Among 14 sheets that contain tin, the one with a band gap of 1.55 eV, within 0.07 eV, was sought by calculating one candidate after another with PBE in Quantum ESPRESSO. Previous calculations supply the mean nearest-neighbour distance for all candidates, listed in the table that follows.

```
candidate    mean nearest-neighbour distance (Å)
Ge2SnSeS5                                  2.471
Ge3SnS4                                    2.445
Ti2WSn2Se10                                2.577
VRhSn2Te6                                  2.743
SnSe2                                      2.746
HfSnS4                                     2.565
TiSnSe4                                    2.613
SnPS3                                      2.225
GeSn3Br2N2                                 2.307
TiSnF8                                     1.887
Sr3SnO4                                    2.317
PtSnSeS3                                   2.456
Sn2BrN                                     2.392
Sn3SeS5                                    2.610
```

Since earlier results for sheets that contain tin mostly pair a larger mean nearest-neighbour distance with a smaller band gap, candidates were chosen with this in mind.

SnSe2 is taken first, and its band gap comes to 0.77 eV.

As the result falls short of the target, HfSnS4, with a smaller mean nearest-neighbour distance of 2.565 Å, is calculated next and gives 0.36 eV.

Against the expected trend, the result for HfSnS4 lies further from the target, a sign that more than the mean nearest-neighbour distance matters. The search proceeds. Since the result lies below the target, the next candidate has a smaller mean nearest-neighbour distance. It is GeSn3Br2N2, at 2.307 Å, and it gives 0.78 eV.

The value is too low, which points to a crystal with a smaller mean nearest-neighbour distance, and SnPS3, whose mean nearest-neighbour distance is 2.225 Å, yields 1.58 eV.

The value is close enough to 1.55 eV to identify this crystal as the one sought, after four runs.